The aim here is a Fermi velocity of 6.961 ×10⁵ m/s for AlNi (CsCl type), to within 0.006 ×10⁵ m/s, by adjusting the shear strain between [001] and [110]. Each trial is a calculation with PBEsol in SIESTA. The calculations can only be carried out at a fixed set of settings, namely 0, +2.25, +4.5 and +6.75 %.

The search opens at 0 %, with a result of 6.947 ×10⁵ m/s. The first run already used a setting at one end of the available range, and its result came out too low. That leaves only settings on one side to try, so the next run uses +4.5 %. It gives 7.006 ×10⁵ m/s.

One of the runs at 0 % and +4.5 % is above the target and the other below it. A run at +2.25 %, in between, gives 6.963 ×10⁵ m/s. The value now falls within the accepted range around the target, so the search is complete after three runs. An interpolation between the runs suggests that the value would be exactly 6.961 ×10⁵ m/s at about +1.97 %.

The following table gathers the runs from the account above, from first to last.

| strain (%) | mean Fermi velocity (×10⁵ m/s) |
|---|---|
| 0 | 6.947 |
| 4.5 | 7.006 |
| 2.25 | 6.963 |